Screening of films that contain fluorine for a chosen value of the ionisation energy

Using the unnamed code at the r2SCAN+rVV10 level, I search 8 films that contain fluorine for an ionisation energy of 6.86 eV, with a tolerance of 0.07 eV, calculating one candidate at a time.

The table gives the mean nearest-neighbour distance of every candidate, as obtained in earlier calculations.

| candidate | crystal structure | film | mean nearest-neighbour distance (Å) |
|---|---|---|---|
| SrGeF6(001) | Fm-3m | 12.6 Å | 1.8642 |
| CaClF(11-20) | P6_3/mmc | 5.9 Å | 2.3741 |
| Cs3AlF6(110) | Fm-3m | 13.0 Å | 2.1446 |
| CaF2(110) | fluorite | 3.8 Å | 2.2165 |
| NaMgF3(001) | Pnma | 10.7 Å | 2.0097 |
| Cs2PtBr4F2(110) | – | 8 Å, F at the surface | 2.4718 |
| BaNiF6(11-20) | R-3m | 3.7 Å | 1.8942 |
| Cs2SiF6(110) | Fm-3m | 9.4 Å | 1.9983 |

I guide the selection by a trend seen in earlier results for films that contain fluorine: a larger mean nearest-neighbour distance mostly comes with a lower ionisation energy.

I begin with Cs2SiF6(110) and find an ionisation energy of 8.26 eV. Since the value is too high, the next candidate should have a larger mean nearest-neighbour distance. I take CaF2(110) (2.2165 Å), which yields 7.67 eV. The value lies above the target, so I select CaClF(11-20), with a larger mean nearest-neighbour distance of 2.3741 Å. I find 6.87 eV. I find the target of 6.86 eV met by CaClF(11-20), with 6.87 eV, after three runs.